The volume per atom of PtIrW2 (Pmm2) depends on the biaxial strain in the (100) plane. We look for the setting that gives 15.11 Å³, within 0.02 Å³. Each run uses optB88-vdW in SIESTA 5.4.2. Only a fixed set of settings is available: -2.25, -1.5, -0.75 and 0 %.

The first run, at 0 %, gives 15.39 Å³.

Our current result is too high. Because stretching a crystal usually gives it more volume, we choose −0.75 % next. That run gives 15.25 Å³.

A straight line through the last two runs reaches the target at about −1.50 %. The nearest available setting is −1.5 %. It gives 15.11 Å³.

That is close enough to 15.11 Å³, and we stop here after three runs.